Our task is to find the number of layers at which MoTe2 (P6_3/mmc) has a band gap of 0.87 eV, within 0.02 eV. We shall do this by running LDA calculations in FLEUR. A separate method, rev-vdW-DF2, was used to relax the crystal structures before these calculations were run. Each calculation has to use one of the settings listed here: 1, 2, 3 and 4 layers.

A first run at 1 layer returns 1.12 eV. Our first run sat at one end of the range of settings, and the value it gave was too high. The only way forward is towards the other end, so we try 2 layers next and obtain 0.99 eV. We moved in the right direction, but not by enough. The next run is further on, at 3 layers, and gives 0.87 eV. This is within the tolerance, so the search ends here.